On the biaxial strain in the (0001) plane required for a given strain normal to the plane of TaNbAg2O6 (R3)

For TaNbAg2O6 (R3), the biaxial strain in the (0001) plane is sought at which the strain normal to the plane comes to -1.23 %, within 0.20 %. Each run is a calculation with PBEsol in VASP 6.6.1. The set of settings at which calculations were possible is limited to -2, -1, +1 and +2 %.

Calculated at -1 %, the value is 1.15 %. The value obtained so far is too high. Since a crystal that is stretched in a plane usually gets thinner across it, the next run uses +2 %, which gives -2.16 %.

A straight line through the preceding two runs meets the target at approximately +1.2 %. Since +1 % is the nearest setting available, the calculation is made there, giving -1.10 %. With this result inside the tolerance, the search is complete after three runs.